Aim: find the pressure at which Mg2Si (antifluorite) has a lattice parameter a of 6.2602 Å, within 0.0080 Å, using PET-OMAD-S in UPET 0.3.1. Calculations can be done at 0, 1.5, 3 and 4.5 GPa and at no other settings.

First run at 0 GPa: 6.3224 Å. The current result is too high. This points to 3 GPa, because pressure usually shortens the lattice parameters, and the run at 3 GPa gives 6.2159 Å.

The linear estimate from the last two runs is about 1.8 GPa, so the next run is at 1.5 GPa, the nearest setting: 6.2638 Å. The result is within tolerance, which ends the search after three runs.